Among 13 crystals that contain vanadium, one with a volume per atom of 11.2 Å³ is wanted. Results within 0.2 Å³ count as a match. The volume per atom comes from AM05 calculations in VASP, done for one candidate after another.

The following table gives the mean atomic mass of each candidate, which is already known.

```
candidate   structure  mean atomic mass (u)
ZrVSi4           F222                  42.4
VO2            rutile                  27.6
V6FeNi           Pm-3                  52.5
VCr3            Fm-3m                  51.7
Li2VBiO6           R3                  37.0
VGeSnC           P3m1                  63.6
LuVO4        I4_1/amd                  48.3
VPt4Ge          P-6m2                 150.6
V3Pd       Cu3Au type                  64.8
Na2VBiO6           R3                  40.2
NbVCN            P3m1                  42.5
VC          rock salt                  31.5
V3B2           P4/mbm                  34.9
```

We use a trend to guide the search. For crystals that contain vanadium, earlier results link a higher mean atomic mass to a larger volume per atom in most cases.

The first candidate is LuVO4. Its volume per atom comes out as 12.8 Å³. This is too high. The next choice is VO2, which has a lower mean atomic mass of 27.6 u. Its result is 9.7 Å³. Following a linear estimate, the target should lie at a mean atomic mass of about 37.6 u. No remaining crystal is closer to this than Li2VBiO6, at 37.0 u. Its result is 11.2 Å³. The result lies within the tolerance. This crystal is the answer, found after three runs.